Finding the biaxial strain in the (0001) plane that brings NaYAsBr (R3m) to a chosen band gap

At which biaxial strain in the (0001) plane does the band gap of NaYAsBr (R3m) reach 2.199 eV, within 0.020 eV? Calculations with revPBE in ABINIT answer this. All calculations start from crystal structures that LDA has already relaxed. We can compute the crystal only at -2, -1, 0, +1 and +2 %.

Starting at 0 %, we get 2.051 eV. The value falls short, but a single point gives no direction. A second run at −2 % yields 1.853 eV.

The result moved away from the target, so we go the other way, to +1 %, which returns 2.131 eV. A linear estimate from the last two results points to about +1.7 %. We run the closest setting, +2 %, and get 2.196 eV. The value falls inside the tolerance around the target, which ends the search after four runs.